Finding the biaxial strain in the (10-10) plane that gives Y6ScInN8 (R-3m) a target minimum direct gap

Using PBEsol in VASP, we seek the biaxial strain in the (10-10) plane for which the minimum direct gap of Y6ScInN8 (R-3m) comes to 0.666 eV, allowing a tolerance of 0.008 eV. Because the runs could be performed only at -3, -2, -1 and 0 %, the search for the wanted value is restricted to these settings.

The first run, at -1 %, gives 0.720 eV. Since the value is too high and one point gives no direction, we try -3 % next, which yields 0.604 eV. From the last two runs, a linear estimate puts the target at roughly -1.9 %. At -2 %, the closest setting available, the result is 0.665 eV. With 0.665 eV at -2 %, the target of 0.666 eV is met, and the search ends after three runs.